The question is which of 10 crystals with the rock-salt structure has a Fermi velocity of 11.5 ×10⁵ m/s, to within 0.2 ×10⁵ m/s. We answer it with PW91 calculations in FLEUR, one candidate at a time. All crystal structures are relaxed beforehand with PBE.

For every candidate, the mean atomic mass is already known and appears in the following table.

```json
[
  {"candidate": "NiH", "mean atomic mass (u)": 29.85},
  {"candidate": "ScSe", "mean atomic mass (u)": 61.96},
  {"candidate": "TaC", "mean atomic mass (u)": 96.48},
  {"candidate": "CdTe", "mean atomic mass (u)": 120.00},
  {"candidate": "NbC", "mean atomic mass (u)": 52.46},
  {"candidate": "BiTe", "mean atomic mass (u)": 168.29},
  {"candidate": "LaSe", "mean atomic mass (u)": 108.94},
  {"candidate": "YSe", "mean atomic mass (u)": 83.94},
  {"candidate": "CdSe", "mean atomic mass (u)": 95.69},
  {"candidate": "VN", "mean atomic mass (u)": 32.47}
]
```

For crystals with the rock-salt structure, earlier results link a higher mean atomic mass to a higher Fermi velocity in most cases, which directs the search. We start with YSe, whose Fermi velocity comes out at 8.1 ×10⁵ m/s. Since the result is too low, the next candidate has a higher mean atomic mass. For CdTe (120.00 u), we obtain 5.3 ×10⁵ m/s. With CdTe, the result moves the wrong way, against the rule of thumb. This means mean atomic mass does not account for everything, and we go on with the search. Being below the target, this points to a crystal with a higher mean atomic mass, and BiTe, at 168.29 u, yields 11.5 ×10⁵ m/s. The result identifies this crystal as the one sought.